Task: among 11 crystals that contain fluorine, find one with a density of 4.557 g/cm³ (tolerance 0.090 g/cm³). Method: MACE-MPA-0, in MACE, one candidate per run.

Already available for all candidates is the mean atomic mass:

| candidate | structure | mean atomic mass (u) |
|---|---|---|
| CaMgF4 | Cmmm | 23.40 |
| La2Lu2N3F3 | Pm | 72.68 |
| MgCdNF | P3m1 | 42.43 |
| MgZn3F8 | Immm | 31.04 |
| VF2 | rutile | 29.65 |
| KBe2BO3F2 | R32 | 17.10 |
| AlFeF5 | Immm | 25.40 |
| LiCr2InF8 | I422 | 31.48 |
| AlNiF5 | Immm | 25.81 |
| BaBrF | P4/nmm | 78.74 |
| LiCoF4 | P2_1/c | 23.64 |

Among crystals that contain fluorine, a higher mean atomic mass has mostly gone with a higher density in earlier results. The choice of candidate follows this trend. First candidate: LiCoF4, with a density of 3.359 g/cm³. Since the last result is too low, the next candidate has a higher mean atomic mass: MgCdNF, at 42.43 u, giving 4.359 g/cm³. Too low, so a crystal with a higher mean atomic mass is next: La2Lu2N3F3, with mean atomic mass 72.68 u. It gives 7.492 g/cm³. The search stops here with no crystal found for the target of 4.557 g/cm³. By the rule of the search and the results so far, the mean atomic mass must lie between 42.43 u and 72.68 u, but every untried candidate lies outside this range. The closest result was that of MgCdNF, 4.359 g/cm³. Total: three runs.